## A crystal with a chosen maximum zone-centre phonon frequency without LO shift among crystals that contain tellurium

The task is to find which of 9 crystals that contain tellurium has a maximum zone-centre phonon frequency without LO shift of 96.8 cm⁻¹, to within 6.0 cm⁻¹. We work through the candidates one by one. The calculations use PET-OMAD-S in UPET. For each candidate, the mean atomic mass is known in advance. The values are listed here.

```
candidate      structure  mean atomic mass (u)
BaTe           rock salt                   132
KScTeS              Pmm2                    61
Ge6Te3SeS2          Pmmm                    80
Na2Ca3Te4          P-43m                    75
Ba2ZnTeO6          Fm-3m                    56
BaPdTe            I4_1md                   124
Zn4SnTe4Se            Cm                    97
Sc2Sb2Te5Se           Cm                   105
ZnTe         zinc blende                    96
```

I used a trend from earlier results for crystals that contain tellurium. In these, a higher mean atomic mass mostly comes with a lower maximum zone-centre phonon frequency without LO shift.

The search begins with Zn4SnTe4Se. Its maximum zone-centre phonon frequency without LO shift is 213.3 cm⁻¹. The value is too high, so the next crystal needs a higher mean atomic mass. We try BaPdTe (124 u) and get 168.1 cm⁻¹. That value is too high. We move to a higher mean atomic mass and take BaTe, whose mean atomic mass is 132 u. The result is 95.7 cm⁻¹. This result is within the tolerance, so the search is over. This is the crystal we wanted.